Finding the share of Se replaced by S that gives WSe2 (P6_3/mmc) a chosen mean nearest-neighbour distance

We want the share of Se replaced by S at which WSe2 (P6_3/mmc) has a mean nearest-neighbour distance of 2.4126 Å, within 0.0020 Å. To find it, runs are made with PET-OMat-S+D3(BJ) in UPET. The choice of settings is limited to 0, 12.5, 50, 87.5 and 100 %, and no further values can be calculated.

We begin at 87.5 %, which gives 2.4169 Å.
Too high, then. Since one run alone does not indicate the direction, we make a second at 12.5 % and obtain 2.5027 Å.
The last step led away from the target, so we change direction and run at 100 %. The result is 2.4071 Å.
No available setting meets the tolerance. The neighbouring settings 87.5 % and 100 % give results on either side of 2.4126 Å, and the closest is 87.5 %, at 2.4169 Å. Interpolating linearly between them, the target would be reached at roughly 93 %.